The question here is at which share of Sn replaced by Ge the lattice parameter c of SnO2 (rutile) reaches 2.9119 Å, within 0.0200 Å, and calculations with PBE in Quantum ESPRESSO are used to answer it. The calculations, however, can be carried out only at the settings 0, 25, 50, 75 and 100 %, and the answer must therefore be sought among these values.

We begin at 75 %, where the calculation gives 2.9932 Å. Being too high, this calls for a change of setting, but its direction cannot be told from one run. A second run at 50 % gives 3.0715 Å. The last step went the wrong way, so the next run is made on the other side, at 100 %. It gives 2.9054 Å. The result falls within the tolerance of the target, and the search is complete after three runs.